Matching a set transverse speed of sound across crystals that contain beryllium

The target is a transverse speed of sound of 2.227 km/s, within 0.100 km/s. The candidates are 16 crystals that contain beryllium. One candidate at a time is calculated with PET-OMAD-S in UPET.

The following table shows the mean nearest-neighbour distance for each candidate. The values come from earlier calculations.

| candidate | mean nearest-neighbour distance (Å) |
|---|---|
| BeHg3Te4 (P-43m) | 2.5953 |
| BeSnP2 (I-42d) | 2.2597 |
| ZrBe5 (P6/mmm) | 2.2398 |
| BeCd2SeS2 (Imm2) | 2.3583 |
| MgBeCdS3 (P3m1) | 2.2845 |
| K4BeP2 (R-3m) | 2.7199 |
| BeCd4Te3Se2 (Imm2) | 2.6258 |
| HfBe5 (P6/mmm) | 2.2267 |
| Be3HgTe4 (P-43m) | 2.5047 |
| BeAg2SiS4 (C2) | 2.1714 |
| Zn2BeSeS2 (P3m1) | 2.2300 |
| Zn3Be2TeS4 (R3m) | 2.2535 |
| TaBeSi (P6_3/mmc) | 2.2961 |
| Be4SeS3 (P-43m) | 2.1183 |
| Be2B (antifluorite) | 1.9736 |
| Be5CdSe6 (P3m1) | 2.2503 |

For crystals that contain beryllium, the mean nearest-neighbour distance and the transverse speed of sound tend to move in opposite directions. A larger mean nearest-neighbour distance usually means a lower transverse speed of sound. The search uses this pattern.

1. Candidate one is Zn2BeSeS2. The calculated value is 2.912 km/s.
2. The target is lower. Hence MgBeCdS3 is tried, whose mean nearest-neighbour distance is larger at 2.2845 Å. Its value is 2.468 km/s.
3. If the last two results are joined by a straight line, the target corresponds to a mean nearest-neighbour distance of roughly 2.3141 Å. Among those not yet calculated, TaBeSi (2.2961 Å) is nearest, and the result is 3.587 km/s.
4. The calculation for TaBeSi did not bring the target closer. Clearly the mean nearest-neighbour distance does not decide alone. The search continues. Since the value exceeds the target, Be3HgTe4 is chosen next for its larger mean nearest-neighbour distance of 2.5047 Å. Result: 2.068 km/s.
5. The target is higher. Hence BeCd2SeS2 is tried, whose mean nearest-neighbour distance is smaller at 2.3583 Å. Its value is 2.232 km/s.

The calculation for BeCd2SeS2 gives 2.232 km/s. That meets the target of 2.227 km/s. The search took five runs.